# Tuning the minimum direct gap of HfO2 (P4_2/nmc) by varying the biaxial strain in the (001) plane

Using GPAW 26.7.0 with PBE0@PBE, we search for the biaxial strain in the (001) plane at which the minimum direct gap of HfO2 (P4_2/nmc) equals 7.13 eV within 0.05 eV. Before these calculations, all structures were relaxed using PBEsol. The runs are restricted to 0, +1, +2 and +3 %, and no other settings can be used.

The first calculation is made at 0 % and gives 7.33 eV.

At the extreme setting the value is too high. With no setting further out to try, the search has to continue on the opposite side, and +2 % is the next candidate. Its result is 6.98 eV.

A linear estimate from the last two runs puts the target at about +1.1 %. The nearest setting we can use is +1 %, giving 7.22 eV.

The target of 7.13 eV lies between the results for +1 % and +2 %, which are neighbouring settings, but neither result falls within the tolerance. The closer of the two is +1 %, with 7.22 eV. A straight line between the two results would reach the target at about +1.4 %.